**Adjusting biaxial strain in the (001) plane to reach a target density for Ga2AsP (Cm)**

This section describes a search for the biaxial strain in the (001) plane at which the calculated density of Ga2AsP (Cm) equals 4.410 g/cm³ within 0.010 g/cm³. All runs used PBE as implemented in VASP. Runs are available at 0, +1.5, +3 and +4.5 % and at no other settings.

The initial setting of +4.5 % results in 4.319 g/cm³. The value obtained so far is too low. Since stretching a crystal usually lowers its density, the next run was made at +1.5 %, which gives 4.492 g/cm³. From the last two runs, a linear estimate puts the target at approximately +2.9 %. At +3 %, the closest available setting, the value is 4.404 g/cm³. This lies within the tolerance, and the search ends here.

For completeness, the calculations are collected in the following table in chronological order.

| strain (%) | density (g/cm³) |
|---|---|
| 4.5 | 4.319 |
| 1.5 | 4.492 |
| 3 | 4.404 |